Screening crystals that contain nitrogen for a target elastic constant C44

We look for a crystal with an elastic constant C44 of 41.7 GPa, within 6.0 GPa, among 11 crystals that contain nitrogen. Each candidate is calculated separately with PBEsol, using VASP.

For each candidate, the formation energy has been computed before. The following table lists these values.

| candidate | structure | formation energy (eV/atom) |
|---|---|---|
| CdGeN2 | P3m1 | 0.2133 |
| ScAl2GaN4 | P4mm | −1.1893 |
| AlSnBrN2 | I-4m2 | −0.2496 |
| Sr3SbN | Pm-3m | −0.9971 |
| Ta2NbN3 | P-6 | −1.3682 |
| Ta3MoN2 | P3m1 | −0.7700 |
| GdY2N3 | P-3m1 | −1.8416 |
| Co3PbN | Pm-3m | 0.1075 |
| ZrHf2TiN4 | I-4m2 | −1.9439 |
| Mg4N | Pm-3m | −0.2415 |
| Al2GaBN4 | I-42m | −1.1123 |

Earlier results for crystals that contain nitrogen show that those with a higher formation energy mostly have a lower elastic constant C44. This trend guides the choice of the next candidate.

1. The first candidate is Ta2NbN3, and its elastic constant C44 comes out as 195.5 GPa.
2. To bring the value down toward the target, we move to a higher formation energy with Co3PbN, whose formation energy is 0.1075 eV/atom. Its result is 70.5 GPa.
3. The result lies above the target, so the next choice is CdGeN2, with a higher formation energy of 0.2133 eV/atom. This gives 40.9 GPa.

Its result matches the target of 41.7 GPa within the tolerance, so the search stops after three runs with this crystal.